Using r2SCAN+D3(BJ) in VASP, I vary the strain along [1-100] under uniaxial stress until the volume per atom of PtSnSe2S2 (P3m1) is 22.473 Å³ to within 0.010 Å³. For this, I am restricted to runs at -1.2, 0, +1.2 and +2.4 %.

At 0 % the result is 22.572 Å³. The current value is too high, and stretching a crystal usually gives it more volume. That points me to -1.2 %, which came out at 22.479 Å³. Close enough to 22.473 Å³. Search done.